### Selecting one of the crystals of space group P2/m that contain tellurium by its density

One at a time, candidates from 10 crystals of space group P2/m that contain tellurium are calculated with PET-OMAD-S in UPET 0.3.1, until one shows a density of 6.673 g/cm³ within 0.050 g/cm³.

Already available for all candidates is the mean atomic mass, listed here:

<table>
<tr><th>candidate</th><th>mean atomic mass (u)</th></tr>
<tr><td>PtSnTe2S2</td><td>105.52</td></tr>
<tr><td>Sn4Te2SeS</td><td>105.13</td></tr>
<tr><td>Ge3TeSe2</td><td>83.91</td></tr>
<tr><td>Sn6Te5Se</td><td>119.10</td></tr>
<tr><td>SnPbTeSe</td><td>133.12</td></tr>
<tr><td>Pb3TeSe2</td><td>151.19</td></tr>
<tr><td>MgSn2PbTe4</td><td>122.42</td></tr>
<tr><td>MgGaTe2I</td><td>95.23</td></tr>
<tr><td>Li2ScTaTe4</td><td>93.77</td></tr>
<tr><td>Sn3TeSe2</td><td>106.95</td></tr>
</table>

Earlier results for crystals of space group P2/m that contain tellurium show that those with a higher mean atomic mass mostly have a higher density. This guides the choice of the next candidate. First, Sn6Te5Se is calculated. Its density is 6.554 g/cm³. The value falls short of the target. Next is SnPbTeSe, which has a higher mean atomic mass (133.12 u), and it gives 7.422 g/cm³. By a linear estimate from the last two results, the target lies near a mean atomic mass of 121.02 u. The closest remaining candidate is MgSn2PbTe4 (122.42 u), which gives 6.668 g/cm³. With this result the target is met, and the search among the crystals is complete.